**Choice of the thickness of a film with (100) faces for a prescribed ionisation energy of Al4N3F3 (C2)**

At which thickness of a film with (100) faces does Al4N3F3 (C2) attain an ionisation energy of 4.767 eV (tolerance 0.003 eV)? This is addressed with PBEsol calculations performed in CP2K. Calculations are available only at the following settings: 4.1, 8.1, 12.2 and 16.2 Å.

An initial run at 8.1 Å gives 4.746 eV. The value falls short of the target, and the direction of change is not yet known. A run at 4.1 Å gives 4.409 eV. The last step moved away from the target. The next run, on the other side, at 12.2 Å, gives 4.766 eV. The target of 4.767 eV is thus reached within tolerance after three runs.